A search for a given density of states near the Fermi level among crystals of space group R3m that contain bromine

We search 8 crystals of space group R3m that contain bromine for a density of states near the Fermi level of 0.348 states/eV per atom, within 0.010 states/eV per atom, using LDA calculations in CP2K 2026.2, one candidate after another. For every candidate, the mean atomic mass is already available:

```json
[
  {"candidate": "Hg2PBr", "mean atomic mass (u)": 128.01},
  {"candidate": "Hg2AsBr", "mean atomic mass (u)": 139.00},
  {"candidate": "Mn2SbBr", "mean atomic mass (u)": 77.89},
  {"candidate": "Hg2SbBr", "mean atomic mass (u)": 150.71},
  {"candidate": "ZnCoAsBr", "mean atomic mass (u)": 69.78},
  {"candidate": "KTiPBr", "mean atomic mass (u)": 49.46},
  {"candidate": "Hg2BiBr", "mean atomic mass (u)": 172.52},
  {"candidate": "MgCuPBr", "mean atomic mass (u)": 49.68}
]
```

In earlier results for crystals of space group R3m that contain bromine, crystals with a higher mean atomic mass mostly show a lower density of states near the Fermi level. That is the rule used here to select candidates. As a first candidate, Hg2BiBr gives 0.176 states/eV per atom. Since the result is too low, we pick a crystal with a lower mean atomic mass, namely Hg2PBr (128.01 u), and get 0.131 states/eV per atom. Moving to Hg2PBr took the value away from the target. Since mean atomic mass does not tell the whole story, the search continues. With the value below the target, ZnCoAsBr is chosen for its lower mean atomic mass of 69.78 u. It yields 0.354 states/eV per atom. Since the result lies within the tolerance, the search is over and this crystal is the one sought.